**The density of TiTa4NbC6 (Cm) as a function of strain along [010] under uniaxial stress**

The aim is the strain along [010] under uniaxial stress that brings the density of TiTa4NbC6 (Cm) to 11.82 g/cm³ within 0.01 g/cm³. The calculations use PBE in Quantum ESPRESSO. Calculations are available only at -4.5, -3, -1.5 and 0 %.

The calculation at 0 %, the starting point, gives 11.72 g/cm³. The value so far is too low. Since stretching a crystal usually lowers its density, the next run used -3 %, which gave 11.91 g/cm³. The linear estimate from the last two runs places the target near -1.6 %. We run at -1.5 %, the closest available setting, and obtain 11.82 g/cm³. This result lies within the tolerance, which ends the search after three runs.